For Sb2TeSe2 (R-3m), the lattice parameter a should reach 4.071 Å, give or take 0.002 Å. The setting varied is the pressure, and each run uses HSE06+D3 in VASP 6.6.1. Runs are available only at the following settings: 0, 0.5, 1 and 2 GPa.

The first run, at 0 GPa, gives 4.091 Å. At this point the value is too high. We know that pressure usually shortens the lattice parameters. Following that, the next choice is 1 GPa, and the result is 4.070 Å. This is close enough to 4.071 Å, so no further runs are needed. An interpolation between the runs puts the point of exactly 4.071 Å at about 0.952 GPa.